This part looks for a crystal among 10 crystals of four elements whose transverse speed of sound is 3.0 km/s, with a tolerance of 0.1 km/s. Candidates are calculated one after the other with PBEsol, using the unnamed code.

The following table gives the mean atomic mass of all candidates, which is known beforehand.

```
candidate,mean atomic mass (u)
Ti2VSi4Ge2 (C222),44.9
MgZn4S2O3 (Cm),39.8
Zn2Cd2TeS3 (P3m1),72.4
Y3BiSe2O4 (Amm2),69.8
Au2HgSiTe4 (I-42m),141.6
Zn2Cd4Te3S3 (C2),88.3
VMoSi2Ge2 (Aem2),58.1
AlGaAg2S4 (P3m1),55.1
Al3NiCuRu (P3m1),50.7
BaYSe2F (P4/mmm),80.6
```

Earlier results for crystals of four elements show that those with a higher mean atomic mass mostly have a lower value of the transverse speed of sound. This was used to guide the choice of candidates.

For the first candidate, Zn2Cd2TeS3, the calculated transverse speed of sound is 2.0 km/s.

Since the result is below the target, a crystal with a lower mean atomic mass is chosen next. This is Ti2VSi4Ge2, whose mean atomic mass is 44.9 u, and it gives 4.9 km/s.

The last two results give a straight line. The target lies at a mean atomic mass of about 62.9 u. Of the candidates left, VMoSi2Ge2 is closest (58.1 u). It gives 4.5 km/s.

Since the result is above the target, a crystal with a higher mean atomic mass is chosen next. This is Y3BiSe2O4, whose mean atomic mass is 69.8 u, and it gives 2.3 km/s.

Since no untried candidate has a mean atomic mass between 58.1 u and 69.8 u, which is where the results and the search rule place the wanted crystal, the search ends without a result. Y3BiSe2O4 came closest, with 2.3 km/s.